### Control of the lattice parameter c of WSnTe4 (P3m1) by the pressure

Calculations with rev-vdW-DF2 in VASP are used to find the pressure that brings the lattice parameter c of WSnTe4 (P3m1) to 13.897 Å, within 0.008 Å. Calculations are available only at the following settings: 0, 1.5, 3 and 4.5 GPa.

At 3 GPa, the first run yields 13.861 Å.

Because pressure usually shortens the lattice parameters and the value so far is too low, 1.5 GPa is the setting to try next. It gives 13.896 Å.

The target of 13.897 Å is thus met within the tolerance, and the search stops here.